## Search among crystals that contain titanium for a set formation energy

Task: find which of 9 crystals that contain titanium has a formation energy of -2.4306 eV/atom, within 0.1000 eV/atom. The formation energy is calculated for one candidate at a time, with MACE-MPA-0 in MACE 0.3.16. Earlier calculations give the volume per atom of each candidate:

```
candidate      structure  volume per atom (Å³)
Ti6Si2B            P-62m                 14.62
Ti6AlGaC2         P4/mmm                 14.22
CaTi4O8             R-3m                 13.34
Y2ScTiO6            I4/m                 12.08
TiVC              P4/nmm                 11.54
Ti2Co       antifluorite                 15.87
ZrTi2Pb3O9          Cmmm                 13.43
TiNbSe4            P-4m2                 21.44
Ti2Mo2SiGe          P4mm                 15.73
```

Guide for the choice: among crystals that contain titanium, a larger volume per atom has mostly come with a higher formation energy in earlier results.

1. We start with CaTi4O8. Result: -3.1263 eV/atom.
2. Too low. Next is a crystal with a larger volume per atom: Ti6Si2B, at 14.62 Å³. It gives -0.6636 eV/atom.
3. The last two results, on a straight line, point to a volume per atom of about 13.70 Å³. ZrTi2Pb3O9 (13.43 Å³) is nearest and gives -2.4664 eV/atom.

This crystal fits the target -2.4306 eV/atom. The search ends here, after three runs.